**Selecting among crystals that contain magnesium by mean nearest-neighbour distance**

Which of 11 crystals that contain magnesium has a mean nearest-neighbour distance of 2.71 Å, within 0.04 Å? We answer this by calculating the mean nearest-neighbour distance of one candidate after another with r2SCAN in VASP. The mean atomic mass, known beforehand for all candidates, is given in the table below.

<table>
<tr><th>candidate</th><th>mean atomic mass (u)</th></tr>
<tr><td>MgZn2CdS4 (Cm)</td><td>49.5</td></tr>
<tr><td>Mg3NiO4 (Pm-3m)</td><td>24.5</td></tr>
<tr><td>MgGaIn2 (I-4m2)</td><td>80.9</td></tr>
<tr><td>YMgTl (P-62m)</td><td>105.9</td></tr>
<tr><td>MgH2 (Pbcn)</td><td>8.8</td></tr>
<tr><td>Mg5CdO6 (Cm)</td><td>27.5</td></tr>
<tr><td>Sr4MgCdSi4O14 (P-4)</td><td>34.3</td></tr>
<tr><td>Mg7SeS6 (Imm2)</td><td>31.5</td></tr>
<tr><td>MgSnSeS (Pmm2)</td><td>63.5</td></tr>
<tr><td>MgSiAs2 (I-42d)</td><td>50.6</td></tr>
<tr><td>Y4MgZnS8 (F-43m)</td><td>50.1</td></tr>
</table>

For crystals that contain magnesium, earlier results indicate that the mean nearest-neighbour distance is mostly larger where the mean atomic mass is higher. This trend guides the search.

As the first candidate, Sr4MgCdSi4O14 has a mean nearest-neighbour distance of 1.80 Å. To raise the result, we select MgGaIn2, with a higher mean atomic mass of 80.9 u. Its value is 3.12 Å. Linear estimation from the last two results points to a mean atomic mass of about 66.4 u. We take MgSnSeS, whose mean atomic mass of 63.5 u is the closest available, and obtain 2.66 Å. The results indicate that the wanted crystal should have a mean atomic mass between 63.5 u and 80.9 u, in line with the rule used to select candidates. None of the candidates not yet computed lies in this range. The closest value obtained was 2.66 Å, for MgSnSeS, with 2.71 Å as the target. The search comprised three runs in total.